Using r2SCAN+rVV10 in VASP, I calculate the effective electron mass of 11 crystals that contain germanium one by one until one comes to 0.393 mₑ, within 0.020 mₑ. The crystal structures come from an earlier relaxation with rev-vdW-DF2.

The table below lists the minimum direct gap of each candidate, taken from earlier calculations.

```
candidate    structure  minimum direct gap (eV)
GeSb2Te3Se         R3m                      0.4
BaGeF4          P4/nmm                      4.3
GePbS2          Pmc2_1                      1.5
GeBi2Sb2S7       P-3m1                      0.6
GeBi3SbSe7        P3m1                      0.4
Ge2Sb2Se2S3       P3m1                      0.3
BaGeBr4         P4/nmm                      2.7
GeS               Cmcm                      1.1
Sc2Ge2O5         P-3m1                      1.1
GeSn3Se5S3        P3m1                      0.7
GeSnS4           P-3m1                      1.3
```

I choose the candidates using a trend from earlier results: among crystals that contain germanium, the effective electron mass is mostly larger where the minimum direct gap is larger.

I begin the search with GePbS2 and obtain 0.337 mₑ. I need a higher value, so I go to a crystal with a larger minimum direct gap. For BaGeBr4, with 2.7 eV, I get 0.401 mₑ. So this crystal is the one I wanted, and I stop here.